Finding the share of Al replaced by In at which GaAlN2 (P3m1) reaches a target band gap

The band gap of GaAlN2 (P3m1) should come to 2.2 eV, within 0.1 eV. Calculations in SIESTA 5.4.2 with PBEsol+D3 show at which share of Al replaced by In this happens. Runs are possible only at 0, 33.3, 66.7 and 100 %.

We start at 0 % and get 2.9 eV. The first run sits at an end of the available range, and its value is too high. This leaves settings on one side only. The next run uses 66.7 % and gives 1.3 eV. The linear estimate from the last two runs is about 29 %. We run at 33.3 %, the closest available setting, and get 2.2 eV. With this result inside the tolerance, the search ends. It takes three runs in all.